In this example, runs with PBE in CP2K are made at different settings of strain along the line at right angles to a shortest lattice vector under uniaxial stress until the band gap of Bi3Sb3Te6Se2S (single layer) lies within 0.010 eV of 0.912 eV. Only the settings 0, +1.5, +3 and +4.5 % can be computed.

The search starts at 0 %. The result there is 0.966 eV. An extreme setting was used first, and the value it produced is above the target. Because no setting lies further out, the search proceeds inward to +1.5 %, which gives 0.913 eV. This meets the target of 0.912 eV within the tolerance. The search is complete.